The question addressed here is which pressure gives ZrHf3O8 (R-3m) a lattice parameter c of 34.557 Å, to within 0.030 Å. Runs are carried out with r2SCAN in VASP 6.6.1. The set of permitted settings is limited to 0, 5, 10 and 15 GPa, and any run must use one of these.

At 15 GPa, the starting point, the result is 34.401 Å.

It is known that pressure usually shortens the lattice parameters. With the present value too low, the search therefore moves to 5 GPa, which returns 34.768 Å.

On a linear estimate from the two most recent runs, the target lies near 10.7 GPa. A run at 10 GPa, the nearest available setting, gives 34.578 Å.

That lies within tolerance of the target of 34.557 Å, and the search stops after three runs.